### The ionisation energy of films that contain tin: a search for a given value

Calculations with PBE in GPAW are performed on one candidate at a time to find which of 10 films that contain tin has an ionisation energy of 5.7 eV, within 0.1 eV. Values of the band gap are available from earlier calculations for all candidates and are collected in the table below.

| candidate | crystal structure | film | band gap (eV) |
|---|---|---|---|
| Sn2PbS3(10-10) | P-3m1 | 3.6 Å | 0.566 |
| SnS2(110) | Fd-3m | 7.9 Å | 0.914 |
| SnTe(110) | rock salt | 13.6 Å | 0.439 |
| SiGe4Sn(11-20) | P3m1 | 8.3 Å, H-capped | 0.911 |
| Sn3N4(0001) | P6_3/m | 3.5 Å | 1.171 |
| CdSnO3(100) | C2/m | 5.8 Å | 1.033 |
| Sr2TiSnO6(100) | I4/m | 5.6 Å | 2.940 |
| Cs2SnI6(111) | Fm-3m | 7.0 Å | 0.708 |
| Sn2TeSe(11-20) | R-3m | 8.8 Å | 0.685 |
| HfSnS4(110) | I4_1/a | 8.8 Å | 0.995 |

Among films that contain tin, a larger band gap has been found in earlier results to go mostly with a higher ionisation energy, and the selection was guided accordingly.

A value of 6.0 eV is found for the first candidate, HfSnS4(110). The value is too high, and Cs2SnI6(111), having a smaller band gap of 0.708 eV, is therefore examined. It gives 5.8 eV. This crystal is therefore the one that was sought, and the search was concluded after two runs.